Finding the pressure that gives Y2InCu3O6 (C2/m) a specified mean nearest-neighbour distance

This problem asks for the pressure that brings the mean nearest-neighbour distance of Y2InCu3O6 (C2/m) to 1.896 Å, within 0.002 Å. Each run is an r2SCAN calculation in the unnamed plane-wave code. The settings for which runs can be made are limited to 0, 4, 8 and 12 GPa. Values between or beyond these cannot be calculated.

The search begins at 0 GPa, where the result is 1.923 Å.

With the value too high, the choice of the next setting follows from physics: pressure usually brings the atoms closer together. The run at 8 GPa gives 1.895 Å. The target is thus met within the tolerance, and the search concludes after two runs.